The biaxial strain in the (100) plane is sought at which the maximum zone-centre phonon frequency without LO shift of HgCdTe2 (P-4m2) comes to 140.4 cm⁻¹ (tolerance 0.5 cm⁻¹). Method: PBEsol in VASP 6.6.1. Runs can be made at -1, 0, +1 and +2 % only.

First, at 0 %, the result is 146.9 cm⁻¹. Too high, and one run shows no direction, so a second run follows at +2 %: 140.2 cm⁻¹. The target of 140.4 cm⁻¹ is met within the tolerance, and the search stops here. By interpolation, exactly 140.4 cm⁻¹ corresponds to about +1.94 %.